### Finding a crystal with a target formation energy among crystals that contain magnesium

Among 11 crystals that contain magnesium, we look for one whose formation energy comes to -0.388 eV/atom, with a tolerance of 0.080 eV/atom. We compute the formation energy candidate by candidate, using r2SCAN in VASP. Each candidate's volume per atom is known from earlier calculations. The values are as follows.

```json
[
  {"candidate": "MgZnHgTe3", "structure": "Cm", "volume per atom (Å³)": 32.467},
  {"candidate": "K4MgNi3F12", "structure": "Im-3m", "volume per atom (Å³)": 12.764},
  {"candidate": "LuMgCuAs2", "structure": "P3m1", "volume per atom (Å³)": 19.910},
  {"candidate": "MgV2ZnO6", "structure": "Amm2", "volume per atom (Å³)": 13.929},
  {"candidate": "Mg3Cu2P2S", "structure": "P4/mmm", "volume per atom (Å³)": 15.864},
  {"candidate": "MgMnO2", "structure": "P3m1", "volume per atom (Å³)": 12.636},
  {"candidate": "MgHgO2", "structure": "Pmmn", "volume per atom (Å³)": 12.389},
  {"candidate": "MgCd3O4", "structure": "P-4m2", "volume per atom (Å³)": 15.192},
  {"candidate": "MgZn3Cd2O6", "structure": "Cm", "volume per atom (Å³)": 13.243},
  {"candidate": "Mg2PbSe3", "structure": "P-3m1", "volume per atom (Å³)": 23.352},
  {"candidate": "MgIn2SnAs4", "structure": "P1", "volume per atom (Å³)": 28.046}
]
```

Earlier results show a trend for crystals that contain magnesium. When their volume per atom is larger, their formation energy is mostly higher as well, so I let this guide the choice. Our first calculation treats Mg2PbSe3 and gives a formation energy of -1.159 eV/atom. With the result below the target, we turn to a larger volume per atom. The candidate MgIn2SnAs4 has a volume per atom of 28.046 Å³ and gives -0.400 eV/atom. The result falls within the tolerance, so this is the crystal the search is after.